## Screening crystals of space group P3m1 by Debye temperature

The target is a Debye temperature of 311.2 K, with a tolerance of 20.0 K. We compute candidates from 13 crystals of space group P3m1 one after the other, using PET-OMat-S in UPET 0.3.1.

For each candidate, the mean nearest-neighbour distance is known from earlier calculations. The table lists these values.

| candidate | mean nearest-neighbour distance (Å) |
|---|---|
| Zr3HfMn8 | 2.58 |
| Al3CoNiIr | 2.51 |
| TiTa2CrN4 | 1.96 |
| NbGe2B | 2.30 |
| LiAlS2 | 2.24 |
| Ga2InN3 | 2.01 |
| TaNbCrMoC2 | 2.10 |
| Ge2Sn3Pb | 2.77 |
| ZrNb2CN2 | 2.24 |
| Mg2Hg2SeS3 | 2.53 |
| TiTa3N2 | 2.17 |
| ZrCrMo4N6 | 2.15 |
| MgBeCd2S4 | 2.37 |

Among crystals of space group P3m1, a larger mean nearest-neighbour distance has mostly gone together with a lower Debye temperature in earlier results, and the search makes use of this.

1. The search opens with ZrNb2CN2. Its Debye temperature is 616.3 K.
2. Since the result is too high, we go to a larger mean nearest-neighbour distance: Ge2Sn3Pb, at 2.77 Å, gives 172.0 K.
3. A straight line through the last two results puts the target at a mean nearest-neighbour distance of about 2.60 Å. Among the remaining candidates Zr3HfMn8 comes nearest (2.58 Å), and it gives 276.2 K.
4. The last two results define a line that meets the target at a mean nearest-neighbour distance of roughly 2.52 Å. We choose Mg2Hg2SeS3, with 2.53 Å, and get 207.8 K.
5. The result for Mg2Hg2SeS3 moves away from the target, against the rule of thumb. The mean nearest-neighbour distance is not all that counts. We continue the search. To raise the result, we pick MgBeCd2S4, whose mean nearest-neighbour distance is smaller at 2.37 Å. The calculation gives 247.3 K.
6. This is too low, so we take a crystal with a smaller mean nearest-neighbour distance next: NbGe2B, whose mean nearest-neighbour distance is 2.30 Å. It gives 299.8 K.

That is within the tolerance, so the search has found its crystal.